# Determination of the biaxial strain in its plane at which HfSnSe2S2 (single layer) reaches a target mean nearest-neighbour distance

This search determines the biaxial strain in its plane that brings the mean nearest-neighbour distance of HfSnSe2S2 (single layer) to 2.625 Å, within 0.005 Å. Calculations use PBEsol and are performed in VASP. Runs are available only at the following settings: 0, +1.5, +3 and +6 %.

Run 1, at 0 %: 2.587 Å. The current result is too low. It is known that stretching a crystal usually moves its atoms apart. Accordingly, +1.5 % is chosen next. Result: 2.599 Å. A straight line through the last two runs reaches the target at about +4.7 %. The nearest available setting is +6 %, which gives 2.635 Å. A setting between +1.5 % and +6 % is required, so the next run is at +3 %. The value obtained is 2.610 Å. +3 % and +6 % are neighbouring settings, and the target of 2.625 Å lies between their results. Neither result is within the tolerance. The closer one is obtained with +6 %: 2.635 Å. Linear interpolation between the two results reaches the target at about +4.8 %.